Search for a given density among crystals that contain aluminium

To find which of 12 crystals that contain aluminium came to a density of 3.29 g/cm³, within 0.30 g/cm³, candidates were calculated singly in SIESTA with LDA.

The following table gives the known mean atomic mass of each candidate.

<table>
<tr><th>candidate</th><th>structure</th><th>mean atomic mass (u)</th></tr>
<tr><td>Al5BN6</td><td>R32</td><td>19</td></tr>
<tr><td>Al2PtRh</td><td>P4/mmm</td><td>88</td></tr>
<tr><td>AlInSbAs</td><td>Pmm2</td><td>85</td></tr>
<tr><td>AlIn3SbAs2P</td><td>Amm2</td><td>84</td></tr>
<tr><td>Al2Ir</td><td>P-62m</td><td>82</td></tr>
<tr><td>Al4GeC2</td><td>R3m</td><td>29</td></tr>
<tr><td>Al3Cu3Ir2</td><td>P3m1</td><td>82</td></tr>
<tr><td>AlInAs2</td><td>P-4m2</td><td>73</td></tr>
<tr><td>Al2CuRh</td><td>Heusler</td><td>55</td></tr>
<tr><td>Ti2AlCuO6</td><td>P4/mmm</td><td>28</td></tr>
<tr><td>Al2Ga4Se3S3</td><td>Cm</td><td>55</td></tr>
<tr><td>AlGa2As2P</td><td>I-4m2</td><td>58</td></tr>
</table>

Among crystals that contain aluminium, a higher mean atomic mass had mostly gone with a higher density in earlier results. The choice was guided by this.

The first candidate was Al3Cu3Ir2, whose density came out as 9.84 g/cm³.

To bring the value down, Al5BN6 was calculated next, its mean atomic mass being 19 u and thus lower. The result was 3.42 g/cm³.

As this crystal met the target of 3.29 g/cm³, it was taken as the result of the search.